For BeTe (zinc blende), the lattice thermal conductivity at 300 K depends on the biaxial strain in the (110) plane. Using PBEsol in VASP 6.6.1, we search for the biaxial strain in the (110) plane that gives 55 W/(m K), within 2 W/(m K). Consider only 0, +1.2, +2.4 and +3.6 %, since runs at any other setting are not possible here.

We begin at +2.4 % and obtain 66 W/(m K). This is too high. One run does not show which direction lowers the value, so a second run is made at 0 %. It gives 86 W/(m K).

From the last two runs, a linear estimate gives +3.7 %. The run at the nearest setting, +3.6 %, yields 54 W/(m K). The value is accepted. In total, three runs were made.

All runs are tabulated below in the order performed.

```
strain (%),lattice thermal conductivity at 300 K (W/(m K))
2.4,66
0,86
3.6,54
```